# Finding the share of W replaced by Nb at which WTeS (R3m) reaches a chosen lattice parameter a

Here I looked for the share of W replaced by Nb that gives WTeS (R3m) a lattice parameter a of 3.43 Å, allowing a deviation of 0.01 Å. All runs used PBE+D3(BJ) in VASP 6.6.1. Since the calculations can only be done at 0, 25, 50, 75 and 100 %, the question really comes down to which of these settings gets closest.

At 50 %, the starting point, the result is 3.41 Å. This is below the target. With only one point it is not clear in which direction to move, so I tried 100 % next, which gives 3.46 Å.

A straight line through the last two runs reaches the target at about 70 %. The nearest setting available is 75 %, which gives 3.43 Å. This result is within the tolerance, which ends the search.